To identify a crystal with a change in volume per atom of 2.7 % (tolerance 0.1 %) among 12 bismuth-doped crystals, candidates were calculated sequentially with r2SCAN+D3(BJ)-ATM in the unnamed code. Values of distance to the site's neighbours for each candidate, from earlier calculations, are listed below.

```
candidate      crystal structure                      defect  mean distance to neighbours (Å)
Ga4GeSb2Se                 I-42m  Bi-doped, cell of 40 atoms                           2.6751
Ca3SiO                      Imma  Bi-doped, cell of 40 atoms                           3.3993
As2Te3                      R-3m  Bi-doped, cell of 35 atoms                           2.9424
ScTaO4                      P2/c  Bi-doped, cell of 24 atoms                           2.0960
GaS                         R-3m  Bi-doped, cell of 52 atoms                           2.6304
HfO2                    P4_2/nmc  Bi-doped, cell of 48 atoms                           2.1728
SiGe5N8                       Pm  Bi-doped, cell of 28 atoms                           2.1268
ScVO4                     I4_1/a  Bi-doped, cell of 24 atoms                           1.9967
HfS2                   CdI2 type  Bi-doped, cell of 27 atoms                           2.7124
Mo2Te3Se                    P3m1  Bi-doped, cell of 24 atoms                           2.8183
Cu2O                       Pn-3m  Bi-doped, cell of 24 atoms                           2.3341
Mg2ZnCd2HgTe6                 C2  Bi-doped, cell of 36 atoms                           3.0389
```

In earlier results for bismuth-doped crystals, distance to the site's neighbours and change in volume per atom mostly change in opposite directions. Candidates are chosen accordingly.

Starting with Bi-doped Ga4GeSb2Se, the result is 0.5 %. Below target. Next is Bi-doped HfO2, with a smaller distance to the site's neighbours (2.1728 Å). Result: 1.5 %. Since the value is below the target, Bi-doped ScVO4 is chosen next for its smaller distance to the site's neighbours of 1.9967 Å. It yields 4.0 %. From a straight line through the two most recent results, the target lies at a distance to the site's neighbours of about 2.0883 Å. The next run is therefore Bi-doped ScTaO4 (distance to the site's neighbours 2.0960 Å), giving 2.0 %. The four runs completed do not yield the wanted crystal. Taken together with the search rule, they bound its distance to the site's neighbours between 1.9967 Å and 2.0960 Å. None of the candidates not yet computed has a distance to the site's neighbours in that interval, so the search stops here. The closest result was Bi-doped ScTaO4's, at 2.0 %.